### A crystal with a given change in volume per atom among manganese-doped crystals

The task is to find, among 12 manganese-doped crystals, a crystal whose change in volume per atom is -0.808 % within 0.080 %. Each candidate is calculated in turn with rVV10, using the unnamed code.

The distance to the site's neighbours of every candidate is already known from earlier calculations. The table lists these values.

```
candidate,crystal structure,defect,mean distance to neighbours (Å)
Sb2Te3,R-3m,"Mn-doped, cell of 35 atoms",2.883
GeSb2Te4,R3m,"Mn-doped, cell of 28 atoms",2.936
SiTe2,CdI2 type,"Mn-doped, cell of 27 atoms",2.691
HfS2,CdI2 type,"Mn-doped, cell of 27 atoms",2.421
MoTe2,P6_3/mmc,"Mn-doped, cell of 24 atoms",2.676
Bi2Te3,R-3m,"Mn-doped, cell of 35 atoms",2.893
HfSe2,CdI2 type,"Mn-doped, cell of 27 atoms",2.568
Sb2Te2Se,R-3m,"Mn-doped, cell of 35 atoms",2.781
WS2,P6_3/mmc,"Mn-doped, cell of 24 atoms",2.347
MgZn2Hg3O6,P3m1,"Mn-doped, cell of 36 atoms",1.930
GeSe,Pnma,"Mn-doped, cell of 32 atoms",2.570
InSe,R3m,"Mn-doped, cell of 28 atoms",2.556
```

Among manganese-doped crystals, a larger distance to the site's neighbours mostly goes with a smaller change in volume per atom, as earlier results show. The search uses this to pick candidates.

1. The calculation for Mn-doped Sb2Te3, the first candidate, gives -1.692 %.
2. Too low, so we move to a smaller distance to the site's neighbours. For Mn-doped InSe, with 2.556 Å, the result is -1.306 %.
3. The value falls short of the target. A crystal with a smaller distance to the site's neighbours is next, Mn-doped WS2 with 2.347 Å, and it gives -0.766 %.

With -0.766 %, Mn-doped WS2 meets the target after three runs.